Candidates from crystals that contain selenium for a required bulk modulus

Search over 13 crystals that contain selenium for a bulk modulus of 29.07 GPa, to within 2.00 GPa. Calculations: PET-OMat-S+D3(BJ) in UPET, one crystal at a time.

Table of volumes per atom for the candidates, taken from earlier calculations:

| candidate | volume per atom (Å³) |
|---|---|
| Zn2TeSe (I-42d) | 25.3 |
| ZnHg2Se3 (I-4m2) | 27.1 |
| Hf2Se3S (C2/m) | 23.7 |
| Bi2TeSeS (R3m) | 29.0 |
| La2Se2S (P-6m2) | 33.9 |
| MoTeSe (P-6m2) | 21.8 |
| Ga4SeC2S (I-4) | 16.4 |
| GaInTeSe (P-6m2) | 29.5 |
| Zn7Se2S5 (R3m) | 20.3 |
| Mg5TeSe2S2 (R3m) | 25.6 |
| Al8Se5S3 (Cm) | 23.4 |
| Ge3SeS5 (P3m1) | 20.2 |
| Bi3Sb3Te3Se4S2 (P1) | 28.5 |

Guide for the search: among crystals that contain selenium, the volume per atom and the bulk modulus have mostly moved in opposite directions in earlier results, a larger volume per atom going with a lower bulk modulus.

First candidate: Ga4SeC2S, bulk modulus 101.66 GPa. Since the last result is too high, tried GaInTeSe (a larger volume per atom, 29.5 Å³) and got 28.29 GPa. Match found: this is the crystal that was looked for. Search closed.